Among 8 crystals of space group Cmmm, we look for a net spin moment per atom of 0.16 μB, within 0.01 μB. One candidate at a time, PBEsol calculations in GPAW 26.7.0 give the net spin moment per atom. The following table gives the density of states near the Fermi level of the candidates, taken from earlier calculations.

| candidate | DOS within 0.2 eV of the Fermi level (states/eV per atom) |
|---|---|
| Fe4Co3Ni | 1.0 |
| NbCrS4 | 0.5 |
| AlGaFe4B4 | 0.5 |
| HfVO4 | 0.6 |
| NbCrTe4 | 0.7 |
| VSnO4 | 0.3 |
| NbCrSe4 | 0.5 |
| VPbO4 | 0.3 |

Among crystals of space group Cmmm, a higher density of states near the Fermi level mostly goes with a larger net spin moment per atom, according to earlier results. This guides which candidate we try. We begin with Fe4Co3Ni and obtain a net spin moment per atom of 2.10 μB. The result is too high. Next comes VSnO4, whose density of states near the Fermi level is lower at 0.3 states/eV per atom, and it yields 0.17 μB. This crystal meets the target of 0.16 μB, so the search ends after two runs.